## Search among crystals that contain tungsten for a target density of states near the Fermi level

The aim is to find, among 12 crystals that contain tungsten, a crystal whose density of states near the Fermi level is 1.176 states/eV per atom within 0.040 states/eV per atom. Each candidate is calculated in turn with LDA in Quantum ESPRESSO. The geometries used here come from an earlier relaxation with PBEsol.

The candidates and their known mean atomic masses are listed below.

```
candidate,mean atomic mass (u)
TaW2Mo3 (Pm),139.4
W4Mo3 (C2/m),146.2
VWSi4 (Cmmm),57.9
NbW3CN3 (P3m1),87.3
TaWSi4 (Cmmm),79.5
Hf4WC5 (R-3m),95.8
W4N3 (I4/mmm),111.1
WSiGe (I4mm),94.9
Hf2W (Fmmm),180.3
Ru6WMo (P-6m2),110.8
WMo6 (Fmmm),108.5
NbW2CN2 (P-6m2),83.4
```

For crystals that contain tungsten, earlier results link the mean atomic mass to the density of states near the Fermi level. Those with a higher mean atomic mass mostly have a higher density of states near the Fermi level. The search makes use of this trend. The search starts with NbW3CN3, which gives 0.385 states/eV per atom. This result is too low, so the next candidate should have a higher mean atomic mass. It is Hf2W, with a mean atomic mass of 180.3 u, and gives 1.358 states/eV per atom. Too high a result calls for a lower mean atomic mass. The candidate W4Mo3, at 146.2 u, gives 0.545 states/eV per atom. By the search rule and the results so far, the wanted crystal should have a mean atomic mass from 146.2 u to 180.3 u. Among the untried candidates, none has a mean atomic mass in this range. The search therefore ends here. The closest result is 1.358 states/eV per atom, obtained for Hf2W.